We want the share of Te replaced by Se at which PbTe (rock salt) has a lattice parameter a of 6.54 Å. A tolerance of 0.02 Å is allowed. The runs use PBE in VASP 6.6.1. Only 0, 25, 50, 75 and 100 % can be used as settings.

At 0 %, the first run gives 6.57 Å. The first run used the setting at one end of the range, and its value came out too high. Only settings on one side remain, so 50 % is next. It gives 6.41 Å.

The target lies between the results at 0 % and 50 %. So the next run is at 25 %, between the two. It gives 6.49 Å. The search ends without a match. The target of 6.54 Å falls between the results for 0 % and 25 %. These are neighbouring settings, but both miss the tolerance. We report 0 %, which gives 6.57 Å. Linear interpolation puts the target near 9 %.

The table lists all runs described above, in the order they were made.

| share replaced (%) | a (Å) |
|---|---|
| 0 | 6.57 |
| 50 | 6.41 |
| 25 | 6.49 |